# A survey of crystals that contain ruthenium in pursuit of a target formation energy

The task is to find, among 10 crystals that contain ruthenium, one whose formation energy equals -0.7006 eV/atom to within 0.0900 eV/atom. Candidates are calculated one after another with PBEsol, using Quantum ESPRESSO 7.5.

Each candidate's mean atomic mass is known from the outset and appears in the table below.

| candidate | mean atomic mass (u) |
|---|---|
| Al5Ni2CuRu2 (P2/m) | 51.80 |
| Ti2CoRuSb2 (R3m) | 83.21 |
| CoRu (P3m1) | 80.00 |
| RuSb2 (Pnnm) | 114.86 |
| NiAgRu2 (R-3m) | 92.18 |
| Co2RhRu (P4/mmm) | 80.46 |
| KLaRuSnO6 (F-43m) | 49.38 |
| CoNiCuRu (F-43m) | 70.56 |
| Sr2RuSnO6 (P4/mcc) | 49.10 |
| Al4NiIrRu2 (Pmm2) | 70.12 |

The choice of candidates is guided by a trend seen in earlier results for crystals that contain ruthenium, in which a higher mean atomic mass is mostly accompanied by a higher formation energy. The first candidate is CoNiCuRu, whose formation energy comes out as 0.3065 eV/atom. Since the value is too high, the next candidate should have a lower mean atomic mass. Sr2RuSnO6, with 49.10 u, gives -2.0641 eV/atom. With the value below the target, Al4NiIrRu2 is chosen for its higher mean atomic mass of 70.12 u. Its result is -0.7570 eV/atom. This is the crystal the search was meant to find, and it took three runs to reach it.